Selecting from crystals of space group Cc that contain oxygen by shear modulus

Among 10 crystals of space group Cc that contain oxygen, we seek one with a shear modulus of 21.65 GPa (within 1.00 GPa). Candidates are calculated singly, with SevenNet-l3i5 in SevenNet, until one meets this.

Each candidate's formation energy, known from earlier work of this kind, is given in the table that follows.

```
candidate,formation energy (eV/atom)
TiSiN2O,-1.75
ZrSiN2O,-1.80
SiGeP2O,-0.59
LaScBe2O5,-3.07
NbAsO5,-1.73
Ga2CdO4,-1.56
NbBiO5,-1.59
Mg2SiGeO6,-2.46
SiGeAs2O,-0.51
NbSbO5,-1.90
```

Earlier results for crystals of space group Cc that contain oxygen show that those with a higher formation energy mostly have a lower shear modulus. This guides the choice of the next candidate.

The search begins with NbSbO5, for which the calculation gives 67.11 GPa. Since the value exceeds the target, the next candidate should have a higher formation energy. This is SiGeAs2O, at -0.51 eV/atom, which yields 13.24 GPa. The last two results, taken on a straight line, point to a formation energy of about -0.73 eV/atom. We therefore take SiGeP2O, whose formation energy of -0.59 eV/atom is nearest, and obtain 21.60 GPa. Since this agrees with 21.65 GPa, the crystal sought has been found, after three runs.